Step by step: reaching a chosen volume per atom in VCo3N (Pm-3m) by changing the biaxial strain in the (001) plane

At which biaxial strain in the (001) plane does the volume per atom of VCo3N (Pm-3m) reach 10.84 Å³, within 0.01 Å³? We answer this with calculations using PET-OMat-S in UPET 0.3.1. Runs are available at 0, +0.5, +1 and +1.5 % and at no other settings.

The first run, at 0 %, gives 10.63 Å³. Our current value is too low. Because stretching a crystal usually gives it more volume, the next run uses +1 %, and the result is 10.77 Å³. Drawing a straight line through the last two results, we expect the target near +1.50 %. We run at +1.5 %, the closest setting we can use, and get 10.84 Å³. We are now close enough to the target of 10.84 Å³, and the search is complete after three runs.